Among 11 films that contain indium, we look for one whose ionisation energy comes to 6.4 eV, allowing 0.1 eV. The ionisation energy is obtained with PBE in VASP, candidate by candidate. Values of the band gap, known from earlier calculations, are available for all candidates and are gathered below.

```
candidate,crystal structure,film,band gap (eV)
LiInTe2(110),I-42d,4.6 Å,1.69
Ga2InP3(110),Cmc2_1,11.7 Å,1.50
InCuSeS(11-20),P3m1,6.0 Å,0.38
Al2InP3(100),Imm2,8.0 Å,1.51
GaInN2(11-20),R3m,5.1 Å,0.55
Sc3AlInN5(010),Imm2,4.5 Å,1.39
Y2ScInN4(100),I4/mmm,7.2 Å,0.21
GaIn4Sb5(11-20),R3m,7.0 Å,0.30
LiInSe2(010),Pna2_1,8.6 Å,1.86
ScIn3O6(0001),–,"10 Å, Sc at the surface",1.93
Y2Sc2InN5(110),I4/mmm,4.7 Å,0.36
```

Among films that contain indium, a larger band gap has mostly gone together with a higher ionisation energy in earlier results, and the search makes use of this.

The search starts with Y2Sc2InN5(110). Its ionisation energy is 3.3 eV. Since the value falls short of the target, the search moves to ScIn3O6(0001), whose band gap of 1.93 eV is larger. Its result is 6.4 eV. Since this falls within the tolerance, the search is complete and this crystal is the answer.